# The mean nearest-neighbour distance of SiSnTe (P4/nmm) as a function of biaxial strain in the (001) plane

This section determines the biaxial strain in the (001) plane at which the mean nearest-neighbour distance of SiSnTe (P4/nmm) reaches 2.9038 Å, within 0.0020 Å. The answer is obtained from r2SCAN+rVV10 calculations in the unnamed code. The available runs are restricted to the settings 0, +0.8, +1.6 and +2.4 %.

The initial run is made at 0 % and gives 2.8908 Å. The last value was too low. Because stretching a crystal usually moves its atoms apart, the search continued at +1.6 %, where the value is 2.9170 Å. From the last two runs, a linear estimate puts the target at approximately +0.79 %. The next run is therefore at +0.8 %, the nearest setting available, and gives 2.9038 Å. This meets the target within the tolerance, and the search is concluded.